### Finding the biaxial strain in the (100) plane that gives ScAlN2 (P4/mmm) a target density

For ScAlN2 (P4/mmm), we look for the biaxial strain in the (100) plane that gives a density of 4.212 g/cm³ within 0.020 g/cm³, using PET-MAD-S 1.6+D3(BJ) calculations in UPET. We restrict the calculations to the settings -1.5, 0, +1.5 and +3 %, since the setup admits no others.

The first run, at +1.5 %, gives 4.115 g/cm³.

The current value is too low. Since stretching a crystal usually lowers its density, the search moves to 0 %, which gives 4.220 g/cm³.

That meets the tolerance, so no further run is needed.